# Adjustment of biaxial strain in the (001) plane to reach a specified mean nearest-neighbour distance for Si3GeO8 (Pmmm)

For Si3GeO8 (Pmmm), the biaxial strain in the (001) plane yielding a mean nearest-neighbour distance of 1.7947 Å to within 0.0020 Å is sought. PET-OMAD-S+D3(BJ) calculations with UPET 0.3.1 are used for this purpose. Calculations were restricted to 0, +0.8, +1.6 and +2.4 %.

The search is started at 0 %, where 1.7794 Å is obtained.
The value obtained so far was too low. Since stretching a crystal usually moves its atoms apart, the search was moved to +1.6 %, where 1.8009 Å was obtained.
From a straight line through the two most recent results, the target is expected at about +1.14 %. At +0.8 %, the nearest available setting, 1.7900 Å is obtained.
No setting meets the tolerance. The neighbouring settings +0.8 % and +1.6 % give results either side of the target of 1.7947 Å, but neither lies close enough. The nearer is +0.8 %, with 1.7900 Å, and a straight line between the two results reaches 1.7947 Å at about +1.14 %.